Target: a mean nearest-neighbour distance of 2.6035 Å ± 0.0006 Å for CuPd (CsCl type). The setting varied is thickness of a film with (110) faces, and each run is a MACE-MPA-0 calculation in MACE. The available settings are limited to 6.4, 8.5, 10.7 and 12.8 Å.

The first run, at 12.8 Å, gives 2.6070 Å.

The first run used a setting at one end of the available range, and its value was too high. Only settings on one side therefore remain, and the next is 10.7 Å, which gives 2.6062 Å.

Still short of the target, though heading the right way. Continuing to 6.4 Å gives 2.5948 Å.

As the target is bracketed by 6.4 Å and 10.7 Å, a calculation at the intermediate setting 8.5 Å follows, giving 2.6036 Å.

This meets the target within the tolerance, and the search finished after four runs.